The aim was to find the biaxial strain in the (10-10) plane at which ScAlN2 (R-3m) has a density of 4.132 g/cm³, to within 0.006 g/cm³, using MACE-MPA-0 calculations in MACE. Calculations are available only at -1, -0.5, 0, +0.5 and +1 %, so the answer is limited to these settings.

A first calculation at 0 % yields 4.157 g/cm³. The value so far is too high, and since stretching a crystal usually lowers its density, the next run moved to +1 %, which gave 4.099 g/cm³. By a linear estimate from the last two results the target lies near +0.43 %, so the next run was at +0.5 %, the closest available, giving 4.128 g/cm³. The target, 4.132 g/cm³, is thus reached within the tolerance after three runs, and the search ends.